## How the biaxial strain in the (001) plane sets the band gap of Ga3AlN4 (Pm)

Our target is a band gap of 3.54 eV for Ga3AlN4 (Pm), within 0.01 eV, and the setting to vary is the biaxial strain in the (001) plane. Each run is an HSE06@PBE calculation in GPAW 26.7.0. Before any of these values were calculated, the structures were relaxed using PBE. Only certain settings are open to the calculations here, namely -2.25, -1.5, -0.75 and 0 %.

A first calculation at 0 % comes out at 3.47 eV.

The search began at an extreme setting, and the result came out too low. That leaves settings on one side only. Trying -1.5 % next gives 3.60 eV.

On a straight line through the last two points, the target falls at about -0.81 %. The closest setting we can use is -0.75 %, and it yields 3.54 eV.

That is within the tolerance, so the search stops here.